Finding a suitable basal-plane Drude plasma energy among crystals that contain titanium

Using PBE in VASP, we calculate the basal-plane Drude plasma energy of 13 crystals that contain titanium one at a time until one reaches 3.783 eV, within 0.100 eV. As a starting point, the following table gives the Fermi velocity of each candidate, taken from earlier calculations.

| candidate | mean Fermi velocity (×10⁵ m/s) |
|---|---|
| TiAl2Rh (R-3m) | 2.909 |
| TiAl2Ag (P-6m2) | 3.698 |
| TiMo (P4/mmm) | 3.951 |
| Ti2N (R-3m) | 2.907 |
| TiNbCN (R3m) | 6.149 |
| TiGa2 (P6/mmm) | 2.658 |
| Ti2AlCo (P4/mmm) | 1.913 |
| TiTe2 (CdI2 type) | 3.966 |
| TiAl2Co (R3m) | 2.130 |
| TiNbSi2 (P4/mmm) | 3.746 |
| TiMoC (P3m1) | 1.983 |
| TiTaCo2 (P4/mmm) | 2.670 |
| TiTaGe2 (R-3m) | 3.976 |

Earlier results give a useful pointer here: among crystals that contain titanium, those with a higher Fermi velocity tend, in most cases, to have a higher basal-plane Drude plasma energy as well.

1. A first calculation on TiTaCo2 yields 4.979 eV.
2. As the value is too high, the next candidate should have a lower Fermi velocity. For Ti2AlCo, with 1.913 ×10⁵ m/s, the calculation gives 3.433 eV.
3. Drawing a straight line through the two most recent results, the target corresponds to a Fermi velocity of roughly 2.084 ×10⁵ m/s. Of the candidates left, TiAl2Co (2.130 ×10⁵ m/s) is nearest, and its result is 3.774 eV.

Since this result falls within the tolerance, this is the crystal that was sought, found after three runs.